Tuning the in-plane stress of LuOs3B2 (P6/mmm) by biaxial strain in the (10-10) plane

The aim is to find the biaxial strain in the (10-10) plane that gives LuOs3B2 (P6/mmm) an in-plane stress of −6.2 GPa, to within 0.8 GPa. Runs with PBEsol in the unnamed code settle the question. Runs are available only at the following settings: -1.6, -0.8, +0.8 and +1.6 %.

The search starts at +0.8 %, which gives 3.5 GPa. So far the result is too high. It is known that more stretching needs more tensile stress, which points the search toward −0.8 %. That run gives −3.8 GPa. A straight line through the last two runs reaches the target at about −1.33 %. The nearest available setting is −1.6 %, which gives −7.7 GPa. The search ends without a match. Settings −1.6 % and −0.8 % are neighbours, and the target of −6.2 GPa falls between their results, yet both miss the tolerance. The nearer one is −1.6 %, which gives −7.7 GPa. Drawing a straight line between the two results puts −6.2 GPa at roughly −1.29 %.

The following table gathers every run described so far, listed in the order they were done.

```json
[
  {"strain (%)": 0.8, "in-plane stress (GPa)": 3.5},
  {"strain (%)": -0.8, "in-plane stress (GPa)": -3.8},
  {"strain (%)": -1.6, "in-plane stress (GPa)": -7.7}
]
```